## Which of the crystals that contain aluminium has the minimum direct gap we want

Out of 10 crystals that contain aluminium, which one has a minimum direct gap of 0.643 eV, within 0.090 eV? We calculate minimum direct gap one candidate at a time with r2SCAN+D3(BJ) in VASP. The geometries come from an earlier relaxation with PBE.

We already have the mean atomic mass for every candidate, listed below.

| candidate | mean atomic mass (u) |
|---|---|
| AlGa3InSb5 (Imm2) | 96.0 |
| Al2BAsN4 (Pm) | 24.5 |
| Al7InP4N4 (Cm) | 30.2 |
| Al3Ga5N8 (Cm) | 33.9 |
| AlGa3InP5 (Imm2) | 50.6 |
| AlGaInAs3 (P3m1) | 72.7 |
| AlGa3InN5 (Imm2) | 42.1 |
| AlGa3InAs5 (Imm2) | 72.6 |
| AlGaIn2O6 (R3) | 42.2 |
| Al4Te2SeS (Pm) | 59.3 |

So to pick the next candidate, we lean on what earlier results show for crystals that contain aluminium: those with a higher mean atomic mass mostly have a smaller minimum direct gap.

Our first calculation is for AlGaIn2O6, and it gives 2.592 eV. The value being too high, the search turns to AlGaInAs3, which has a higher mean atomic mass (72.7 u). Its calculated value is 0.429 eV. From a straight line through the last two results, the target sits at about 69.7 u in mean atomic mass. Nearest of the remaining candidates is AlGa3InAs5 (72.6 u), which gives 0.646 eV. This crystal fits, and the search ends after three runs.